Calculations in SIESTA 5.4.2 with WC give the transverse speed of sound of one candidate at a time. The search covers 8 crystals that contain arsenic. The target is 2.18 km/s, within 0.04 km/s.

We start from earlier calculations. They give the following volume per atom for the candidates.

```
candidate	structure	volume per atom (Å³)
InAs	zinc blende	28.7
In2AsP	P3m1	27.1
BAs	zinc blende	13.9
Al2SbAs	P3m1	26.4
In2BiAs	P-4m2	33.4
GaAs	zinc blende	23.2
Ga4As3P	P-43m	22.6
AlAs	zinc blende	23.3
```

The choice is guided by earlier results. In crystals that contain arsenic, a larger volume per atom mostly comes with a lower transverse speed of sound.

1. We start with AlAs. The result is 3.29 km/s.
2. The value is above the target. Next is InAs, with a larger volume per atom of 28.7 Å³. It gives 2.18 km/s.

It meets the tolerance. This crystal is the answer, found after two runs.